**Finding the biaxial strain in the (110) plane that gives Ba2ScTaO6 (P4/mmm) a chosen maximum zone-centre phonon frequency without LO shift**

The question is which biaxial strain in the (110) plane gives Ba2ScTaO6 (P4/mmm) a maximum zone-centre phonon frequency without LO shift of 704.9 cm⁻¹, with a tolerance of 2.0 cm⁻¹. Runs with PBE in VASP settle it. The calculations cover only the settings 0, +0.5, +1 and +1.5 %.

At 0 %, the starting point, the calculation yields 716.1 cm⁻¹. An extreme setting starts the search, and its result exceeds the target. This leaves candidates on one side only. Among them, +0.5 % comes next and gives 706.1 cm⁻¹. Here the result reaches the target of 704.9 cm⁻¹ within the tolerance, and the search ends.